Here we search 12 crystals of space group Cm that contain tin for a longitudinal speed of sound of 6.64 km/s, allowing 0.10 km/s. The calculations use PET-OMat-S in UPET and treat one candidate at a time.

We already know the mean atomic mass of each crystal, and the table gives these values.

```
candidate    mean atomic mass (u)
Si7Sn3C2                    48.06
Si2Ge7Sn3                   76.73
Pd3Sn2Sb2                  114.31
Ni3Sn2Sb2                   93.86
Si3Ge3Sn2                   67.45
Si5Ge8Sn3                   67.35
GeSnAsP                     74.31
Si9Ge2Sn                    43.06
Si4Ge5Sn                    59.42
Ge3Sn                       84.15
In3CuSn                    105.34
Si4GeSnPbC5                 47.58
```

Among crystals of space group Cm that contain tin, a higher mean atomic mass has mostly gone together with a lower longitudinal speed of sound in earlier results. This helps us decide which candidate to try next.

Our starting candidate is Si5Ge8Sn3. Its longitudinal speed of sound turns out to be 4.96 km/s. This is too low, so we turn to a crystal with a lower mean atomic mass: Si9Ge2Sn, whose mean atomic mass is 43.06 u. It gives 6.67 km/s. This is close enough to the target, so we have found the crystal in question.